The search covers 10 crystals of four elements. The goal is a formation energy within 0.100 eV/atom of −0.679 eV/atom, computed with PBE in VASP for one candidate after another. The table lists the known mean atomic mass of every candidate.

| candidate | mean atomic mass (u) |
|---|---|
| Ta2NbVO10 (Pm) | 48 |
| K4Ag2SbAs (Amm2) | 71 |
| LiPC2O6 (R32) | 16 |
| LaHoMn2Co8 (Immm) | 74 |
| Sc2Cr3Co9As7 (P-6) | 62 |
| Tm4InNi2Ge4 (C2/m) | 109 |
| Pt3IrSi3Ge (Pm) | 117 |
| TaNbCN (Pma2) | 75 |
| Ba2ScTaO6 (Amm2) | 60 |
| La2FeMoPb2 (P-4m2) | 141 |

Earlier results for crystals of four elements show that those with a higher mean atomic mass mostly have a higher formation energy. This guides the choice.

The first calculation, for Ba2ScTaO6, gives a formation energy of −3.130 eV/atom. This is too low, so the next candidate has a higher mean atomic mass: La2FeMoPb2, at 141 u. It gives 0.045 eV/atom. A straight line through the last two results puts the target at a mean atomic mass of about 123 u. Of the remaining candidates, Pt3IrSi3Ge comes nearest (117 u) and gives −0.635 eV/atom. With this result, the crystal fits the target of −0.679 eV/atom, and no further candidates are needed. The search took three runs.